For ZnBeTeSe (P3m1), I want the biaxial strain in the (0001) plane that puts the band gap at 1.948 eV, within 0.008 eV. The runs use r2SCAN in VASP 6.6.1. Before these calculations, the structures were relaxed with PBEsol. The available settings are -1.5, -0.75, 0, +0.75 and +1.5 %, and I have no runs between them.

My first run is at 0 % and yields 1.912 eV. This is below the target, and one run does not show which way to move. A second run at +1.5 % gives 1.821 eV.

Drawing a straight line through the last two results, I expect the target at about −0.59 %. At −0.75 %, the nearest setting, I get 1.947 eV. This falls within the tolerance, so I ended the search.

All runs mentioned so far are summarized below, in the order they were done.

```
strain (%)	band gap (eV)
0	1.912
1.5	1.821
-0.75	1.947
```